**Selecting among films that contain oxygen by ionisation energy**

Which of 15 films that contain oxygen has an ionisation energy of 6.710 eV, within 0.100 eV? The candidates were calculated one at a time with vdW-DF-C09 in SIESTA 5.4.2 to answer this. The geometries were taken from an earlier relaxation with PBEsol. For each candidate, the band gap is already known from previous calculations and is shown below.

```
candidate        crystal structure                     film  band gap (eV)
LiHC2O2(010)                   P-1                    4.7 Å           2.78
Bi4PClO4(010)                 C2/m                    3.8 Å           0.88
SiGeO4(100)                P-42_1m                    4.3 Å           3.04
SrHfO3(100)                 I4/mcm                    8.6 Å           3.76
V2CdO6(010)                   C2/m                    7.1 Å           2.29
TaNbO5(010)                     Cm                    7.7 Å           2.29
YNbO4(100)                    P2_1                   15.3 Å           2.48
Cu2O(111)                    Pn-3m                    7.3 Å           0.66
Mg2ZnO3(001)                  C2/m                    5.7 Å           2.17
Mg2Si2SeO5(100)                  –  12 Å, Se at the surface           0.83
GaInO3(0001)                   R-3                    4.7 Å           1.36
BaZnO2(10-10)               P3_121                   11.9 Å           2.00
TiO2(001)                 I4_1/amd                   12.0 Å           1.37
LiTaO3(11-20)                  R3c                    5.1 Å           3.88
VSnO4(100)                    Cmmm                   13.0 Å           0.25
```

The choice of candidates was guided by a trend seen earlier for films that contain oxygen: where the band gap is larger, the ionisation energy is mostly higher as well.

Starting with Mg2Si2SeO5(100), the calculation yields 4.160 eV. To raise the value, the search moves to a larger band gap and takes SiGeO4(100) (3.04 eV), which gives 8.644 eV. A linear estimate based on the last two results suggests a band gap of about 2.09 eV. The nearest remaining candidate is Mg2ZnO3(001), at 2.17 eV, with a result of 5.702 eV. A straight line through the last two results puts the target at a band gap of about 2.47 eV. Of the candidates left, YNbO4(100) comes nearest, at 2.48 eV, and it gives 6.710 eV. That matches 6.710 eV within the tolerance, so this crystal is the one being looked for.